Tuning the density of CsLuS2 (P6_3/mmc) by biaxial strain in the (0001) plane

We search for the biaxial strain in the (0001) plane at which the density of CsLuS2 (P6_3/mmc) reaches 5.51 g/cm³ within 0.03 g/cm³, computing each run with PBEsol in CP2K. Runs are possible only at -3, -1.5, 0, +1.5 and +3 %, and the search therefore stays within this set.

We start at 0 % and obtain 5.76 g/cm³. The current value is too high. Since stretching a crystal usually lowers its density, the search moves to +1.5 %, which gives 5.64 g/cm³.

Drawing a straight line through the last two results, we expect the target at about +3.1 %. The run at +3 %, the nearest setting, yields 5.52 g/cm³. That meets the tolerance, so no further run is needed.